Among 14 crystals that contain oxygen, we look for one with an electronic permittivity within 0.2 of 5.1. Calculations with PBE in Quantum ESPRESSO 7.5 are run for one candidate at a time. The crystal structures were relaxed beforehand with PBEsol. For each candidate the band gap is already known from earlier calculations:

| candidate | band gap (eV) |
|---|---|
| KNbO3 (P4mm) | 1.63 |
| CO2 (P3_121) | 6.27 |
| LiTaO3 (R3c) | 3.82 |
| LiNbO3 (R3c) | 3.52 |
| CO2 (P4_12_12) | 6.65 |
| ZnBe3O4 (I-42m) | 4.49 |
| AlPO4 (I-4) | 5.77 |
| HfTiO4 (Cmmm) | 2.20 |
| TiO2 (P4_2/mnm) | 1.89 |
| AlInO3 (P6_3/mmc) | 2.38 |
| CaTiO3 (cubic perovskite) | 1.98 |
| SiO2 (P6_322) | 5.52 |
| GaCuO2 (P6_3/mmc) | 0.98 |
| SiO2 (fluorite) | 2.08 |

Earlier results for crystals that contain oxygen show that those with a larger band gap mostly have a lower electronic permittivity. This guides the choice.

1. First, CO2 (P3_121) is calculated. The result is 3.4.
2. To bring the value up, we pick a crystal whose band gap is smaller: LiTaO3, at 3.82 eV. The result is 5.0.

This is the crystal we were looking for, so the search ends here.